Which of 15 crystals that contain germanium has a mean nearest-neighbour distance of 2.20 Å, within 0.03 Å? Candidates are calculated one after another with r2SCAN in VASP. Known values of mean atomic mass for all candidates are listed below.

```
candidate            mean atomic mass (u)
Si7Ge9 (P3m1)                       53.14
TiGeO4 (I-4m2)                      30.75
Zr5Ge3PbC3 (P3m1)                   76.44
SiGe3O8 (Cmmm)                      31.16
Ba3Ge7Pb2 (C2/m)                   111.23
TiSiGe (P2/c)                       49.53
Be2SiGeAs2P2 (P1)                   41.32
CsKGeH6O6 (R3)                      23.11
GeS (wurtzite)                      52.34
ZnGeAs2 (P-4m2)                     71.96
Li2GePbS4 (I-42m)                   52.74
PtRuSiGe (P2_1)                     99.22
BaPtGe (P2_13)                     135.01
Ge2Bi2S5 (Cm)                       80.39
Ti3Pd3Si2Ge (P-62m)                 65.74
```

For crystals that contain germanium, earlier results show that the mean nearest-neighbour distance is mostly larger where the mean atomic mass is higher. This rule guides which candidate comes next.

The search opens with Si7Ge9, whose mean nearest-neighbour distance comes out as 2.39 Å. Too high a value calls for a lower mean atomic mass. The candidate Be2SiGeAs2P2, with 41.32 u, is calculated next and gives 2.22 Å. Here the crystal that was looked for is found, and no further candidates are needed.